### Searching among films that contain carbon for a crystal with a chosen electron affinity

This workflow searches 14 films that contain carbon for one whose electron affinity equals 3.47 eV to within 0.10 eV, calculating candidates one after another with LDA in VASP 6.6.1. Before these calculations, the crystal structures had been relaxed with a different method, PBE.

The following table gives the band gap of the candidates, taken from calculations made earlier.

| candidate | crystal structure | film | band gap (eV) |
|---|---|---|---|
| Si3Ge5C2(010) | Cm | 7.3 Å | 0.3 |
| Si3GeC2(110) | C222_1 | 13.7 Å | 0.6 |
| HfSiC2(11-20) | R3m | 8.3 Å | 0.7 |
| Si2GeC(100) | Pmn2_1 | 3.4 Å | 0.8 |
| TiSi3C4(11-20) | P3m1 | 6.3 Å | 1.0 |
| LiBC(11-20) | P6_3/mmc | 8.2 Å | 1.2 |
| GePb3C2(11-20) | P3m1 | 4.0 Å | 0.5 |
| Al2CS(11-20) | P3m1 | 6.9 Å | 1.5 |
| CO2(100) | P4_12_12 | 4.1 Å | 4.7 |
| SiC(110) | zinc blende | 6.2 Å, H-capped | 2.4 |
| KYC4(010) | C2/m | 5.8 Å | 2.2 |
| In2CS(11-20) | R3m | 11.5 Å | 0.3 |
| KCaCO3F(11-20) | P-6m2 | 10.3 Å | 3.9 |
| Na4ZrCO6(100) | C2 | 9.3 Å | 2.9 |

The choice is guided by earlier results for films that contain carbon, where the electron affinity is mostly smaller when the band gap is larger. For Si3Ge5C2(010), the first crystal calculated, the electron affinity is 4.73 eV. This is too high, so the next candidate should have a larger band gap. The choice is KYC4(010), whose band gap is 2.2 eV, and it gives 3.51 eV. With this value the crystal meets the requirement, and no further candidates need to be calculated.